Calculations with PBE, performed in VASP 6.6.1, are used to locate the biaxial strain in the (001) plane at which Si3Ge3N8 (Pm) has a mean nearest-neighbour distance of 1.7813 Å, within 0.0010 Å. Within this study, a crystal can be computed at -2.4, -1.2, 0, +1.2 and +2.4 % only.

A first calculation at 0 % yields 1.7714 Å.
It is well established that stretching a crystal usually moves its atoms apart. As the current result was too low, the setting +1.2 % was the sensible next choice, and it returned 1.7782 Å.
The change was in the right sense but too small, and the search proceeds further, to +2.4 %, where the result is 1.7838 Å.
This search finds no suitable setting. The results for the neighbouring settings +1.2 % and +2.4 % enclose 1.7813 Å, though neither comes within the tolerance. The nearer result belongs to +2.4 %, at 1.7838 Å, and a linear interpolation between the pair meets the target at about +1.9 %.